The goal is the biaxial strain in its plane at which AlB3P2N2 (single layer) has a film height of 3.63 Å, to within 0.02 Å. Each run uses PBEsol in GPAW. Runs are possible only at -3, -1.5, 0, +1.5 and +3 %.

The first run, at 0 %, gives 3.40 Å. The result lies below the target. Which way to move is not yet clear, so a second run follows at -1.5 %. It gives 3.50 Å. The linear estimate from the last two runs is about -3.4 %. We take -3 %, the nearest available, and obtain 3.62 Å. This is within the tolerance. The search ends.